Here the search runs over crystals, not settings: 11 crystals that contain iodine, each calculated in turn with PBEsol in GPAW 26.7.0, until one has a band gap of 2.6 eV within 0.1 eV. Here is the formation energy of each candidate, as found in earlier calculations.

```
candidate           formation energy (eV/atom)
Rb2CdICl3 (Immm)                        −1.508
Au2IBr (R3m)                             0.032
K8SnPbI12 (P2/m)                        −1.388
CsRbBa2I6 (Pmn2_1)                      −1.901
Mg2AlTlI8 (Cmmm)                        −0.919
In3IO4 (P4/mmm)                         −1.198
InTlI2 (P4/mmm)                         −0.626
Zn2AsI (R-3m)                           −0.174
Na3ICl2 (C2/c)                          −1.684
AgSbAsI (Pmc2_1)                         0.185
Cs2GeSnI6 (P4/m)                        −1.085
```

For crystals that contain iodine, earlier results suggest that the band gap is mostly smaller when the formation energy is higher. We let this guide the search.

We start with Au2IBr. Its band gap comes out as 0.0 eV.

This lies below the target. A crystal with a lower formation energy comes next, namely In3IO4 (−1.198 eV/atom), and the result is 0.0 eV.

Too low. We pick a crystal with a lower formation energy, CsRbBa2I6 (−1.901 eV/atom), and get 3.6 eV.

Draw a straight line through the last two results: it reaches the target at a formation energy of about −1.706 eV/atom. Among those left, Na3ICl2 with −1.684 eV/atom is nearest. Its result is 3.8 eV.

The rule of thumb fails for Na3ICl2: its result moved away from the target. The formation energy is not the whole story, so we go on. Since the value is too high, the next candidate has a higher formation energy: K8SnPbI12 with −1.388 eV/atom, giving 2.5 eV.

That matches 2.6 eV closely enough, and we have found our crystal.